Biaxial strain in the (11-20) plane as a handle on the Fermi velocity of Cu (hcp)

The task is to find the biaxial strain in the (11-20) plane that brings the Fermi velocity of Cu (hcp) to 9.78 ×10⁵ m/s, within 0.01 ×10⁵ m/s, using PBEsol in VASP 6.6.1. Before guessing, remember that the setting can only be 0, +1, +2 and +3 %, because those are the runs we are able to do.

At 0 %, the first calculation comes out at 9.72 ×10⁵ m/s.

Look at where we started: an end of the range, and the value was already too low. Only one direction is left, so we go to +2 %, which gives 9.78 ×10⁵ m/s. That is within the tolerance, so we stop.